Adjusting share of Sb replaced by Sc to reach a set lattice parameter a in BiSb3Te4Se2 (Pm)

The aim was to find the share of Sb replaced by Sc at which the lattice parameter a of BiSb3Te4Se2 (Pm) reached 7.284 Å, within 0.010 Å. Calculations with PBE in VASP 6.6.1 were used to answer this. Calculations could be carried out only at 0, 33.3, 66.7 and 100 %.

A first calculation was made at 0 %. The result was 7.395 Å. A value that was too high came from the first run, which had used the setting at the end of the range. The search therefore continued with 66.7 % on the only side left, and this run gave 7.283 Å. The result lay close enough to the target of 7.284 Å, so the search stopped here. The runs, interpolated, gave about 66.1 % as the setting for exactly 7.284 Å.